## Which biaxial strain in its plane gives ZrSnSe4 (single layer) the film height I want

To find the biaxial strain in its plane at which the film height of ZrSnSe4 (single layer) comes to 3.213 Å, give or take 0.008 Å, I did a series of PBEsol runs in VASP 6.6.1. I have -2.4, -1.2, 0, +1.2 and +2.4 % to choose from when setting up runs, and nothing in between.

The first run, at 0 %, gives 3.197 Å. Since the result is too low and I could not yet tell which way to move, I tried −2.4 %: 3.279 Å. The results at −2.4 % and 0 % fall on either side of the target. A run at −1.2 % gives 3.238 Å. Between −1.2 % and 0 % there is no further setting to try, and neither result is close enough to 3.213 Å. The nearer of the two is 0 %, at 3.197 Å. If the result changed linearly between them, the target would be reached near −0.5 %.